The task is to find which of 17 crystals that contain calcium comes to a shear modulus of 77.6 GPa, allowing 3.0 GPa. The candidates are calculated with MACE-MPA-0+D3(BJ) in MACE 0.3.16, one at a time. The following table shows the formation energy of the candidates, which is known from earlier calculations.

| candidate | structure | formation energy (eV/atom) |
|---|---|---|
| Ca6SiGeO2 | Fm-3m | −1.6798 |
| Ca3SiS | Imma | −1.0250 |
| CaMg2I6 | C2/m | −1.5892 |
| CaBeO4 | P2_1/c | −1.7271 |
| CaZrO3 | cubic perovskite | −3.2943 |
| Ca3ZnO4 | Pm-3m | −2.7553 |
| Na2CaZrO4 | P1 | −2.8422 |
| SrCa2Te3 | P-3m1 | −1.7197 |
| CaAgPO4 | Cmcm | −2.4004 |
| CaSn3Se3S | Pm-3m | −0.9146 |
| Ca3Ag3AsP2 | P-6 | −0.8062 |
| SrCa3O4 | C2/m | −3.1588 |
| Ca3Ag3As2P | P-62m | −0.8099 |
| CaSbAsO6 | P312 | −2.0844 |
| CaLiGeHO4 | P2_1 | −2.2865 |
| CaSn3Se4 | Pm-3m | −0.9036 |
| CaY4CdSe8 | F-43m | −1.7166 |

Earlier results for crystals that contain calcium show that those with a higher formation energy mostly have a lower value of the shear modulus. This was used to guide the choice of candidates.

For the first candidate, Ca3Ag3AsP2, the calculated shear modulus is 43.1 GPa.

The result lies below the target, so CaSbAsO6 is tried next, as its formation energy is lower (−2.0844 eV/atom). It gives 61.9 GPa.

A linear estimate points to a formation energy of about −3.1518 eV/atom. Among the remaining crystals, SrCa3O4 is closest (−3.1588 eV/atom). For it, 75.1 GPa is found.

The result is within the tolerance, which means this crystal is the answer, found after three runs.